Using GFN1-xTB in tblite, we searched for the biaxial strain in the (001) plane at which GaAlP2 (P-4m2) has an in-plane stress of -0.52 GPa, within 0.10 GPa. Only -1, -0.5, +0.5 and +1 % are available as settings for the runs.

A first calculation at +1 % yields 1.01 GPa. The current result is too high. Because more stretching needs more tensile stress, the search moved to +0.5 %, which gave 0.52 GPa. The linear estimate is -0.56 %. The nearest setting we can use is -0.5 %. It gives -0.51 GPa. The target was -0.52 GPa, and this result is within the tolerance. The search ended after three runs.

The table below lists all runs in the order in which they were made.

| strain (%) | in-plane stress (GPa) |
|---|---|
| 1 | 1.01 |
| 0.5 | 0.52 |
| -0.5 | -0.51 |